The biaxial strain in the (10-10) plane is varied for Fe8W3Mo (P3m1). The aim is an in-plane stress of −8.363 GPa, with a tolerance of 0.800 GPa. LAMMPS computes each run with EAM. We can run the calculation at -2, -1, +1 and +2 %, and at no other setting.

The first run is at +2 %. It gives 7.698 GPa.

The value so far is too high. We know that more stretching needs more tensile stress. The next setting is therefore −1 %. It gives −4.048 GPa.

A straight line through the last two runs reaches the target at about −2.1 %. The nearest available setting is −2 %. It gives −8.314 GPa.

The result is close enough to −8.363 GPa. No further run is needed.